### Finding the biaxial strain in the (001) plane that gives Ta2Nb2Si3Ge (Pm) a chosen mean nearest-neighbour distance

Calculations with PBEsol, run in GPAW, can tell us at which biaxial strain in the (001) plane the mean nearest-neighbour distance of Ta2Nb2Si3Ge (Pm) comes to 2.6578 Å, within a tolerance of 0.0010 Å. The calculations can only be carried out at a fixed set of settings, namely -1.5, -0.75, 0, +0.75 and +1.5 %.

A first calculation at 0 % yields 2.6485 Å. That is too low, and a single run does not show which way to move, so a second run is made at +0.75 %. It gives 2.6441 Å. Drawing a straight line through the two most recent results points to about -1.59 %. We take the closest setting, -1.5 %, and get 2.6578 Å. This result is within the tolerance, which brings the search to an end.